**Finding the pressure that gives a target lattice parameter c for KBiO2 (R-3m)**

For KBiO2 (R-3m), I searched for the pressure that gives a lattice parameter c of 18.4785 Å within 0.0600 Å, using PBE in VASP. Only 0, 5, 10 and 15 GPa can be run, and nothing in between.

A first run at 0 GPa yields 18.9761 Å. Current result: too high. Pressure usually shortens the lattice parameters, so the correction points one way, and 10 GPa is the next run. It gives 18.0510 Å. Fitting a line through the last two results puts the target near 5.4 GPa. I ran the nearest setting, 5 GPa: 18.4490 Å. That is within the tolerance of the target, so the search stops here after three runs.